**Band gap as the selection criterion among crystals that contain oxygen**

Among 13 crystals that contain oxygen, one with a band gap of 6.28 eV, within 0.10 eV, was sought. Candidates were calculated one after another with r2SCAN+D3(BJ) in VASP. The crystal structures had been relaxed with PBEsol before these calculations.

For all candidates, the mean atomic mass was known beforehand:

| candidate | structure | mean atomic mass (u) |
|---|---|---|
| SiO2 | P2_13 | 20 |
| InGaZnO4 | R3m | 45 |
| GeO2 | rutile | 35 |
| Mg2SiGeO6 | R3 | 25 |
| SiGeO4 | Pmn2_1 | 27 |
| SrCaO2 | P4/mmm | 40 |
| Li4Cd2SiGeO8 | Pm | 30 |
| SiGeO4 | Cmmm | 27 |
| K2Sn2O3 | I2_13 | 52 |
| Li8GeSnO8 | Amm2 | 21 |
| MgZnO2 | P3m1 | 30 |
| MgAlGaO4 | R3m | 26 |
| ZnN2O6 | Pa-3 | 21 |

Among crystals that contain oxygen, a higher mean atomic mass had mostly gone with a smaller band gap in earlier results. The search used this as a guide, within crystals that contain oxygen only. For MgAlGaO4, the first candidate, the result was 3.65 eV. Too low. A lower mean atomic mass was sought, and Li8GeSnO8, at 21 u, gave 3.86 eV. Since the value fell short of the target, SiO2 was chosen for its lower mean atomic mass of 20 u. Its result was 6.27 eV. This was the crystal sought, and the search for 6.28 eV ended after three runs.